Search for a chosen heat capacity at 300 K among crystals that contain iron

A heat capacity at 300 K of 21.9 J/(K·mol of atoms), within 0.1 J/(K·mol of atoms), is sought among 9 crystals that contain iron. Candidates are calculated one after another with PET-OMAD-S in UPET.

Earlier calculations give the mean nearest-neighbour distance of each candidate. The table below lists them.

```json
[
  {"candidate": "FeSe2", "structure": "Pa-3", "mean nearest-neighbour distance (Å)": 2.36},
  {"candidate": "NbFeAs", "structure": "half-Heusler", "mean nearest-neighbour distance (Å)": 2.45},
  {"candidate": "VAlFe2", "structure": "Heusler", "mean nearest-neighbour distance (Å)": 2.44},
  {"candidate": "BaFe2As2", "structure": "I4/mmm", "mean nearest-neighbour distance (Å)": 2.51},
  {"candidate": "HfFeSi", "structure": "Pnma", "mean nearest-neighbour distance (Å)": 2.44},
  {"candidate": "FeSeS", "structure": "Pmn2_1", "mean nearest-neighbour distance (Å)": 2.24},
  {"candidate": "FeAs2", "structure": "Pnnm", "mean nearest-neighbour distance (Å)": 2.33},
  {"candidate": "BaFe2P2", "structure": "I4/mmm", "mean nearest-neighbour distance (Å)": 2.40},
  {"candidate": "NbFeBi", "structure": "half-Heusler", "mean nearest-neighbour distance (Å)": 2.60}
]
```

In crystals that contain iron, the mean nearest-neighbour distance and the heat capacity at 300 K mostly rise together, as earlier results show. Those with a larger mean nearest-neighbour distance thus tend to have a higher heat capacity at 300 K. This guided the search.

1. NbFeAs is calculated first. Its heat capacity at 300 K comes out as 22.9 J/(K·mol of atoms).
2. This is too high. A crystal with a smaller mean nearest-neighbour distance is next. This is FeSe2, with a mean nearest-neighbour distance of 2.36 Å. It gives 23.0 J/(K·mol of atoms).
3. Contrary to the rule of thumb, FeSe2 gives a result further from the target. The mean nearest-neighbour distance does not account for everything. The search continues. Since the last result is too high, FeSeS is chosen next for its smaller mean nearest-neighbour distance of 2.24 Å. The calculation gives 21.9 J/(K·mol of atoms).

The crystal meets the condition. The search took three runs.